Which of 11 crystals that contain zirconium has an effective hole mass of 1.94 mₑ, within 0.05 mₑ? The effective hole mass is determined for one candidate at a time with VASP using SCAN. Before these calculations, all structures were relaxed using PBEsol.

Previous calculations have established the minimum direct gap for each candidate, and the table that follows gathers these results.

| candidate | structure | minimum direct gap (eV) |
|---|---|---|
| ZrSn2Pb3O9 | Amm2 | 3.3 |
| ZrSiC2 | R3m | 1.3 |
| Zr3HfO8 | P2 | 4.9 |
| ZrHfO4 | Pc | 4.7 |
| MgZrAl2O6 | P4/mmm | 3.1 |
| ZrSiO4 | I4_1/a | 4.9 |
| ZrTiO4 | P2_1/m | 3.8 |
| ZrTiPb2O6 | P4/mmm | 2.1 |
| Sr3ZrSn2O9 | Cmmm | 3.7 |
| Ba2SrZr3O9 | Pmm2 | 4.0 |
| ZrGeO4 | Cmmm | 1.9 |

For crystals that contain zirconium, earlier results show that the minimum direct gap and the effective hole mass mostly rise together, with a larger minimum direct gap usually coinciding with a larger effective hole mass, and the search made use of this.

The first candidate is Ba2SrZr3O9, whose effective hole mass comes out as 1.43 mₑ.

The value lies below the target, which points to a candidate whose minimum direct gap is larger. For Zr3HfO8, with 4.9 eV, the result is 2.17 mₑ.

On a linear estimate from the two latest results, the target corresponds to a minimum direct gap of roughly 4.6 eV, so ZrHfO4 (4.7 eV), the closest of those left, is calculated next and yields 1.97 mₑ.

This value matches the target of 1.94 mₑ within the tolerance, so this crystal is the one sought.